At which strain along [0001] under uniaxial stress does Mg4SiGeO8 (P3m1) have a band gap of 3.953 eV, within 0.010 eV? We answer this question with PBEsol+D3 calculations in SIESTA 5.4.2. The calculations use crystal structures that we relax beforehand with PBEsol. Only the settings -1.6, -0.8, 0, +0.8 and +1.6 % are open to us for calculations.

We start at 0 % and obtain 3.903 eV. The value lies below the target. Since a single run does not tell us the direction, we try +0.8 % next and obtain 3.845 eV. The last two runs suggest, by a straight line, that the target lies at about -0.69 %. We therefore run at -0.8 %, the closest available choice, and get 3.957 eV. This lies within the tolerance of the target, so the search ends after three runs.